We searched 13 crystals that contain indium for an effective electron mass of 0.085 mₑ within 0.020 mₑ, calculating one candidate at a time with r2SCAN in VASP. Below are the band gaps of the candidates, as found in earlier calculations.

\begin{tabular}{lrr}
\hline
candidate & structure & band gap (eV) \\
\hline
AlGaInAs3 & Cc & 1.1 \\
Al2GaInSb4 & P1 & 0.7 \\
GaIn3Hg2Se8 & C2 & 1.1 \\
GaInH6N2F6 & Cm & 5.6 \\
Y2ScInN4 & Cm & 1.4 \\
Zn2AlIn3O8 & R-3m & 2.3 \\
ScAl2InN4 & P4/mmm & 0.8 \\
Sr2In2O5 & Ima2 & 1.5 \\
GaInSeS & Pmn2\_1 & 1.8 \\
GaInF6 & R-3 & 5.5 \\
In3AsP2 & I-4m2 & 0.7 \\
Y2ScAl8InN12 & Cm & 3.3 \\
CaInBr3 & Pnma & 2.8 \\
\hline
\end{tabular}

Earlier results show that, for crystals that contain indium, the effective electron mass is mostly larger when the band gap is larger. This guides which candidate comes next.

The first candidate is Y2ScInN4, with an effective electron mass of 0.393 mₑ. Too high. Next is Al2GaInSb4, with the smaller band gap of 0.7 eV, giving 0.074 mₑ. The target, 0.085 mₑ, is met within tolerance, so the search ends with this crystal after two runs.